# Screening sheets that contain bromine by minimum direct gap

There are 8 sheets that contain bromine to choose from, and the one wanted has a minimum direct gap of 2.770 eV, to within 0.070 eV. Its minimum direct gap is found by calculations with rev-vdW-DF2 in Quantum ESPRESSO, done for one candidate after another. The following table shows the mean nearest-neighbour distance of the candidates, which is known from earlier calculations.

```
candidate                              form  mean nearest-neighbour distance (Å)
PbIBr                          single layer                                 3.12
GePbPBr                        single layer                                 2.64
CdBr2                  parallel, Br over Cd                                 2.80
PbBrF                              2 layers                                 2.76
Ge2PBr                             2 layers                                 2.50
PbBr2      turned 180°, Br over a deeper Br                                 3.06
SnPbBr4                            2 layers                                 3.02
InBr3                              2 layers                                 2.71
```

The choice of candidates was guided by a trend seen in earlier results for sheets that contain bromine: those with a larger mean nearest-neighbour distance mostly have a larger minimum direct gap.

The search starts with CdBr2, which gives 2.920 eV. The value is too high. The next choice is therefore PbBrF, which has a smaller mean nearest-neighbour distance of 2.76 Å, and its result is 2.742 eV. Since this lies within the tolerance, this crystal is the one being searched for.